### Selecting from crystals of space group P4/mmm by elastic constant C12

We have 9 crystals of space group P4/mmm and want one with an elastic constant C12 of 124 GPa, allowing 6 GPa. Calculations with PBE in VASP 6.6.1 are made for one candidate at a time. Earlier calculations give the following values of mean nearest-neighbour distance for the candidates.

| candidate | mean nearest-neighbour distance (Å) |
|---|---|
| TaNbGe2 | 2.628 |
| Al5Ni3Cu2 | 2.516 |
| NaLaBiI | 3.291 |
| CsRbF2 | 2.972 |
| YGaN2 | 2.331 |
| LaYAl2O6 | 2.026 |
| TiNbAl5Co | 2.681 |
| Fe2NiRu | 2.506 |
| HfAl | 2.975 |

To choose the next candidate, we use a trend seen in earlier results for crystals of space group P4/mmm: where the mean nearest-neighbour distance is larger, the elastic constant C12 is mostly lower.

1. The search opens with CsRbF2. Its elastic constant C12 is 19 GPa.
2. Too low, then, and so the next candidate should have a smaller mean nearest-neighbour distance. We take YGaN2 (2.331 Å) and find 56 GPa.
3. The result is below the target. We therefore try LaYAl2O6, with a smaller mean nearest-neighbour distance of 2.026 Å, and obtain 128 GPa.

That is close enough to the target of 124 GPa, so this crystal is our answer.